## Adjusting the strain along a shortest lattice vector under uniaxial stress to set the minimum direct gap of BiSbTe3 (single layer)

The question here is which strain along a shortest lattice vector under uniaxial stress brings the minimum direct gap of BiSbTe3 (single layer) to 0.79 eV within 0.01 eV, and we address it with PBEsol in GPAW. Only the settings 0, +1, +2 and +4 % were available for the calculations, and any answer must be drawn from them.

We begin at 0 %, which yields 1.03 eV. With the first run at a limit of the range and its value too high, the search could move in one direction only. It turned next to +2 %, and the result was 0.91 eV. Following a linear estimate of about +4.0 % from the last two runs, we take the closest available setting, +4 %, which gives 0.79 eV. That is close enough to the target of 0.79 eV, and the search is complete after three runs.